At what pressure does the lattice parameter a of Co6WMo (P-6m2) come to 5.021 Å within 0.005 Å? I determined this with PBE calculations in VASP 6.6.1. The available runs cover 0, 5, 10, 15 and 20 GPa and nothing in between.

The run at 0 GPa comes out at 5.103 Å. At this point the value was too high, and it is known that pressure usually shortens the lattice parameters. Following that, I tried 10 GPa, which gave 5.044 Å. A straight line through the last two runs reaches the target at about 13.9 GPa. The nearest setting available is 15 GPa, which gives 5.018 Å. This result meets the target within the tolerance, and three runs were enough.